The task is to find, among 12 crystals of two elements, a crystal with a Drude plasma energy of 3.953 eV, give or take 0.200 eV. We compute the candidates one by one with PBE in SIESTA. The table lists the Fermi velocity of each candidate from earlier calculations.

| candidate | structure | mean Fermi velocity (×10⁵ m/s) |
|---|---|---|
| ZrH | P4_2/mmc | 3.12 |
| MgB2 | P6/mmm | 8.31 |
| LiMg | CsCl type | 9.25 |
| RhRu | R-3m | 5.92 |
| Y2C | R-3m | 2.17 |
| Ba2N | R-3m | 3.00 |
| RuMo | R-3m | 5.52 |
| CaLa | P4/mmm | 3.15 |
| Ca2N | R-3m | 4.82 |
| LaH2 | fluorite | 5.20 |
| CaPd | CsCl type | 6.67 |
| NiCu | WC type | 3.28 |

In crystals of two elements, a higher Drude plasma energy mostly goes with a higher Fermi velocity, according to earlier results. This guides the search.

The search begins with RuMo. The result is 8.480 eV. Above target. Y2C has a lower Fermi velocity, 2.17 ×10⁵ m/s, and gives 2.462 eV. A line through the last two points suggests a Fermi velocity of roughly 3.00 ×10⁵ m/s. Among those left, Ba2N is closest at 3.00 ×10⁵ m/s and gives 2.241 eV. The result for Ba2N moved away from the target, against the rule of thumb. So the Fermi velocity is not all that counts. We continue. Since the result is too low, the next candidate has a higher Fermi velocity: Ca2N, at 4.82 ×10⁵ m/s, giving 2.747 eV. Below target. LaH2 has a higher Fermi velocity, 5.20 ×10⁵ m/s, and gives 3.921 eV. This is the crystal we wanted. We stop here.